At which biaxial strain in the (0001) plane does the strain normal to the plane of WMoTe2S2 (P3m1) reach 0.616 %, to within 0.060 %? We answer this with PBE+D3(BJ) calculations in VASP 6.6.1. We can run the calculations at -1.5, -0.75, +0.75 and +1.5 %, and at no other settings.

Starting at +0.75 %, we get −0.285 %. So far the result is too low, and a crystal that is stretched in a plane usually gets thinner across it. That points to −1.5 % as the next setting. It gives 0.588 %. That is within the tolerance, which ends the search after two runs.